Finding the share of Te replaced by S that sets the lattice parameter a of ZnCd3Te4 (P-43m)

The aim is to find the share of Te replaced by S at which ZnCd3Te4 (P-43m) has a lattice parameter a of 6.374 Å within 0.030 Å, using PBEsol calculations in VASP 6.6.1. Runs are available only at 0, 25, 50, 75 and 100 %.

The first run, at 100 %, gives 5.712 Å.

With the first run at an end of the range and its result too low, the remaining candidates lie on one side. 75 % is run next and gives 5.881 Å.

A straight line through the last two runs reaches the target at about 2 %. The nearest available setting, 0 %, gives 6.385 Å.

This is within the tolerance, and the search ends.